Biaxial strain in the (001) plane as a control on the band gap of Ba2TiSnO6 (P4/mmm)

Which biaxial strain in the (001) plane gives Ba2TiSnO6 (P4/mmm) a band gap of 2.734 eV, within 0.020 eV, is the question here, and calculations with SCAN in VASP settle it. Only the settings 0, +0.8, +1.6 and +2.4 % enter the calculations, so the answer must come from among them.

At 0 %, the first calculation yields 2.930 eV.

With the first run at the edge of the range and its value too high, every remaining candidate lies on one side. The search turns to +0.8 % and obtains 2.805 eV.

The linear estimate from the last two runs points to about +1.25 %. We run the nearest available setting, +1.6 %, and obtain 2.685 eV.

The neighbouring settings +0.8 % and +1.6 % give results on either side of 2.734 eV, but neither falls within the tolerance. The closer of the two is +1.6 %, with 2.685 eV. A straight line between the two results reaches the target at about +1.27 %.